At which strain along [0001] under uniaxial stress does the volume per atom of Mg3ZnO4 (R-3m) equal 9.76 Å³, within 0.01 Å³? SevenNet-0 calculations in SevenNet 0.13.0 are used to answer this. Runs are available at -0.5, 0, +0.5 and +1 % and at no intermediate or further settings.

At 0 %, the first calculation gives 9.78 Å³.

The result so far is too high. Since stretching a crystal usually gives it more volume, the next run used -0.5 %, which gave 9.75 Å³. This meets the target within the tolerance. The search stops here, with two runs made in total.